### Adjusting strain along [001] under uniaxial stress to reach a given density in TaV2 (cubic Laves)

At which strain along [001] under uniaxial stress does TaV2 (cubic Laves) have a density of 10.571 g/cm³, within 0.007 g/cm³? This is determined with PET-MAD-S 1.6 calculations in UPET 0.3.1. Runs are possible only at -1.5, -0.75, 0, +0.75 and +1.5 %.

The first run, at +0.75 %, gives 10.464 g/cm³.

The value is too low. Since stretching a crystal usually lowers its density, the next run uses 0 %, which gives 10.498 g/cm³.

From a straight line through the last two points, the target lies near -1.61 %. At -1.5 %, the nearest setting, the result is 10.571 g/cm³.

With this result inside the tolerance, the search ends. It took three runs.